Here's a search through 9 crystals that contain tellurium for a band gap of 1.309 eV (tolerance 0.100 eV). Each band gap is an SCAN calculation in GPAW, done one candidate at a time. The atomic positions and cells were relaxed with r2SCAN first, and the calculations here were run on those structures. Here are the candidates with their known mean atomic mass:

<table>
<tr><th>candidate</th><th>mean atomic mass (u)</th></tr>
<tr><td>GaTlTeSe (P4mm)</td><td>120.2</td></tr>
<tr><td>In2TeS (Ima2)</td><td>97.3</td></tr>
<tr><td>Hg2TeS (I-42d)</td><td>140.2</td></tr>
<tr><td>Mg2TeS (I-42d)</td><td>52.1</td></tr>
<tr><td>Cs2TeCl6 (Fm-3m)</td><td>67.3</td></tr>
<tr><td>Zn2Cd2Te2SeS (Pmm2)</td><td>90.2</td></tr>
<tr><td>MgTe (NiAs type)</td><td>76.0</td></tr>
<tr><td>AlAuTe2 (I-42d)</td><td>119.8</td></tr>
<tr><td>PtTe (NiAs type)</td><td>161.3</td></tr>
</table>

Among crystals that contain tellurium, the earlier data show mean atomic mass and band gap mostly moving in opposite directions: a higher mean atomic mass usually means a smaller band gap. The choice of candidates follows that.

The first candidate is Mg2TeS, and its band gap comes out at 3.088 eV. Since the result is above the target, I picked a crystal with a higher mean atomic mass, Zn2Cd2Te2SeS with 90.2 u, and got 0.831 eV. Drawing a straight line through the previous two points, the target should be near a mean atomic mass of 82.1 u. The nearest remaining candidate is MgTe, at 76.0 u, which gives 1.361 eV. It's within the tolerance, so this is the one. Total: three runs.